For CsCu2Br3 (Cmcm), we want a lattice parameter a of 9.3588 Å (within 0.0100 Å) and ask which pressure gives it. Calculations with PBEsol in Quantum ESPRESSO were used to find out. Only the settings 0, 1, 2 and 3 GPa were possible for the runs.

We started at 0 GPa and got 10.3814 Å.
So far the value is too high. We know that pressure usually shortens the lattice parameters, so the next step was 1 GPa, which gave 9.4649 Å.
The last step went the right way but not far enough, so we went on to 3 GPa. It gives 9.3520 Å.
With 9.3520 Å at 3 GPa, the target is met. Altogether this took three runs.
Between the runs we made, exactly 9.3588 Å should be reached near 2.88 GPa.

Below is a table of all the runs mentioned above, kept in the order in which they were run.

```
pressure (GPa)	a (Å)
0	10.3814
1	9.4649
3	9.3520
```